We look among 14 crystals of space group R-3c for one with a band gap of 2.41 eV, within 0.20 eV. The band gap is calculated for one candidate at a time, with PW91 in SIESTA 5.4.2. The table lists the formation energy of each candidate, taken from earlier calculations.

| candidate | formation energy (eV/atom) |
|---|---|
| YAlO3 | -3.43 |
| Sr3LiNbO6 | -3.03 |
| LiNbO3 | -2.65 |
| LaYO3 | -3.53 |
| LaLuO3 | -3.52 |
| Sr3LiTaO6 | -3.10 |
| AlBiO3 | -2.12 |
| LaScO3 | -3.62 |
| TaCuO3 | -2.18 |
| Ni3C | 0.03 |
| TaAgO3 | -2.17 |
| Ni3B | -0.12 |
| Sr3LiSbO6 | -2.56 |
| AlGaO3 | -2.39 |

This trend holds for crystals of space group R-3c in earlier results: a higher formation energy mostly means a smaller band gap. It guides the next choice.

First, Sr3LiNbO6: the band gap is 3.29 eV. Since the value is too high, we try AlGaO3. Its formation energy of -2.39 eV/atom is higher. The result is 2.73 eV. A straight line gives about -2.02 eV/atom for the formation energy. Among the remaining crystals, AlBiO3 (-2.12 eV/atom) is nearest. The result is 2.35 eV. The tolerance is met. The search is complete after three runs.